Question: which pressure gives Ba2LaRuO6 (P-1) a density of 6.77 g/cm³, within 0.03 g/cm³? It is answered by runs with PBEsol in Quantum ESPRESSO 7.5. Results can be obtained for 0, 4, 8 and 16 GPa, and for no other settings.

Run one is made at 0 GPa and gives 6.58 g/cm³. Known from physics: pressure raises the density. With the current value too low, the search moves to 8 GPa and obtains 6.94 g/cm³. Next comes 4 GPa, the available setting nearest to 4.2 GPa, where a straight line through the last two runs reaches the target. It gives 6.77 g/cm³. This is within the tolerance, so the search ends here.